Finding the biaxial strain in the (100) plane that gives InAu7O4 (C2/m) a chosen volume per atom

This section searches for the biaxial strain in the (100) plane that gives InAu7O4 (C2/m) a volume per atom of 18.565 Å³, within 0.004 Å³, using PET-MAD-S 1.6 in UPET 0.3.1. Calculations are available only at the following settings: -2, -1, 0, +1 and +2 %.

We start at 0 % and obtain 18.528 Å³. So far the result is too low, and stretching a crystal usually gives it more volume. The search therefore moves to +2 %, on the side that corrects this, and obtains 18.567 Å³. This meets the target within the tolerance, and the search is complete after two runs.